Finding the pressure that gives BaBr2 (Pnma) a target minimum direct gap

The task was to determine at which pressure BaBr2 (Pnma) has a minimum direct gap of 4.23 eV to within 0.02 eV. I answered it with PBEsol runs in CP2K. Calculations can be carried out at 0, 2, 4 and 8 GPa and at no other setting.

I began with a run at 0 GPa, which gave 4.45 eV. I started at the end of the available range and got a value that was too high. That leaves only the settings on one side, and I continued with 4 GPa, which gave 4.23 eV. The result lies within the tolerance of the target, so no further runs are needed.